Films with (110) faces with a prescribed electron affinity

Which of 12 films with (110) faces reaches an electron affinity of 3.87 eV, within 0.10 eV? Each candidate is calculated in turn with r2SCAN+rVV10 in VASP. All structures used here had previously been relaxed with r2SCAN. The following table gives, for each candidate, the band gap obtained in earlier calculations.

```
candidate	crystal structure	film	band gap (eV)
Mg2SeS(110)	P4/mmm	8.0 Å	2.930
BP(110)	zinc blende	9.6 Å	0.728
BeSnAs2(110)	I-42d	11.9 Å	0.571
Rb2ICl(110)	P4/mmm	14.6 Å	4.137
GaInS3(110)	C2/m	11.0 Å	0.479
GeO2(110)	rutile	15.6 Å	2.143
MgSiAs2(110)	I-42d	10.5 Å	1.153
ZrSiO4(110)	I4_1/amd	9.4 Å	4.708
BN(110)	zinc blende	15.3 Å	3.104
SiGe(110)	zinc blende	21.8 Å, H-capped	0.934
ZnS(110)	zinc blende	7.6 Å	2.975
HgS(110)	zinc blende	12.5 Å	0.686
```

In films with (110) faces, as earlier results show, the electron affinity mostly falls as the band gap rises, being smaller where the band gap is larger, and the choice follows this.

The first candidate is ZrSiO4(110), with an electron affinity of 3.44 eV. This result is too low, so a crystal with a smaller band gap is taken next: Rb2ICl(110), with a band gap of 4.137 eV. It gives 1.25 eV. Against expectation from the band gap, the result for Rb2ICl(110) lies further from the target. Further candidates follow. Since the result is too low, MgSiAs2(110) is taken next, with its smaller band gap of 1.153 eV. It gives 4.27 eV. Too high. Moving to a larger band gap, the next candidate is GeO2(110) (2.143 eV), which gives 6.03 eV. For GeO2(110), the result departs from the target despite the rule of thumb. The band gap is evidently not the only factor, and the search proceeds. Since the result is too high, BN(110) is taken next, with its larger band gap of 3.104 eV. It gives 3.84 eV. With this value inside the tolerance, the search is complete after five runs.